Which of 12 crystals that contain sulfur has a minimum direct gap of 2.689 eV, within 0.100 eV? The minimum direct gap is calculated for one candidate at a time, with HSE06@PBE in GPAW. Relaxation of the structures was done earlier, with PBE.

Known values of the mean atomic mass for all candidates:

```
candidate   structure  mean atomic mass (u)
Ge6Te3Se2S         C2                 84.05
CdZnS2          I-42d                 60.48
Mg2Hg4SeS5       P3m1                 90.85
Pb5SeS4          Immm                124.32
Na2LaLuS4        C2/m                 61.01
CdHg5S6            C2                108.98
Sr2ZnS3          Pnma                 56.13
Mg3HgSe2S2       Pmm2                 61.95
Zn2CdSe2S          Cm                 72.20
Pb2SeS            R3m                131.36
AgHgAsS3           Cc                 79.93
Al2S3            C2/m                 30.03
```

Earlier results for crystals that contain sulfur help here. In these, the minimum direct gap is mostly smaller when the mean atomic mass is higher. Start with Pb5SeS4. The result is 0.813 eV. Too low. Next is Mg3HgSe2S2, whose mean atomic mass is lower (61.95 u). The result is 2.185 eV. A straight line through the last two results puts the target at a mean atomic mass of about 39.04 u. Of those left, Al2S3 comes nearest, with 30.03 u. It gives 2.709 eV. This crystal fits. The search stops here.